Using PET-OMAD-S in UPET 0.3.1, we look for the pressure at which the volume per atom of ScAl2 (cubic Laves) comes to 17.57 Å³, with a tolerance of 0.10 Å³. The calculations are possible at 0, 2.5, 5 and 10 GPa and at no other setting.

The first run, at 0 GPa, gives 17.76 Å³. So far the result is too high. We know that pressure lowers the volume per atom. This points to 5 GPa, which yields 16.83 Å³. The target lies between the results at 0 GPa and 5 GPa, so we run next at 2.5 GPa, between the two. This gives 17.24 Å³. The search ends here without a setting that works. Between 0 GPa and 2.5 GPa the result crosses 17.57 Å³, but both values fall outside the tolerance. Of the two, 0 GPa comes closest with 17.76 Å³. A straight line between them hits the target at roughly 0.9 GPa.